# Adjusting the pressure to set the mean nearest-neighbour distance of CaSnO3 (R3m)

Calculations with PBEsol in VASP were made to find at which pressure the mean nearest-neighbour distance of CaSnO3 (R3m) would come to 2.064 Å, with a tolerance of 0.002 Å. Only the settings 0, 4, 8 and 16 GPa were open to calculation.

At 0 GPa, the first calculation yielded 2.084 Å. Because pressure usually brings the atoms closer together, and the value up to this point was too high, 8 GPa was taken as the next setting. It yielded 2.063 Å. The result was therefore close enough to the target of 2.064 Å, and no further runs were made. An interpolation between the runs placed a value of exactly 2.064 Å at about 7.62 GPa.